Which of these 12 crystals of space group P-3m1 has an effective electron mass of 0.264 mₑ, within 0.030 mₑ? We find out by calculating one candidate after another with r2SCAN in VASP.

From earlier calculations, the band gap of each candidate is already known:

```
candidate    band gap (eV)
Hf2CN4               2.818
NaIrS2               1.411
Mg2ZnN2              1.316
YScAl2O6             4.662
Hf2SN2               1.190
BaSr2Zr3O9           3.810
MgSc2HfO6            3.517
Zn2PbS3              0.304
Cs3As2I9             1.543
Cs3Sr2PbCl9          4.986
Mg4ZnHgO6            1.494
Ba2SrTi3O9           2.203
```

In earlier results for crystals of space group P-3m1, band gap and effective electron mass mostly rise together: a larger band gap, a larger effective electron mass. That tells us where to look.

We start with Cs3Sr2PbCl9, which gives 0.758 mₑ. The result is above the target, so we move to a smaller band gap. Ba2SrTi3O9 has 2.203 eV and gives 0.627 mₑ. Above target. Next is Zn2PbS3, with a smaller band gap of 0.304 eV. Result: 0.215 mₑ. Below target. Next is Mg2ZnN2, with a larger band gap of 1.316 eV. Result: 0.150 mₑ. That is further off, although the band gap of Mg2ZnN2 pointed the other way. So the band gap is only a guide. The search continues. Since that is too low, we pick a crystal with a larger band gap, namely Cs3As2I9 at 1.543 eV. It gives 0.271 mₑ. That matches the target of 0.264 mₑ, so this crystal is the one, found after five runs.